At what pressure does AlGaSe5 (I-4) reach a density of 4.863 g/cm³, within 0.020 g/cm³? Calculations with MS0 in VASP can answer that, as follows. Of all the settings one might want, only 0, 0.5, 1, 1.5 and 2 GPa can actually be computed.

A first run at 0 GPa comes out at 4.523 g/cm³. Here it helps to recall that pressure raises the density. The value is currently too low, so the next run uses 0.5 GPa and gives 4.635 g/cm³. Fitting a straight line to the last two runs gives roughly 1.52 GPa. Taking the nearest available setting, 1.5 GPa, the result is 4.803 g/cm³. A linear estimate based on the last two runs suggests 1.86 GPa. The closest setting is 2 GPa, and the calculation there gives 4.876 g/cm³. This result is close enough to 4.863 g/cm³, and the search ends after four runs.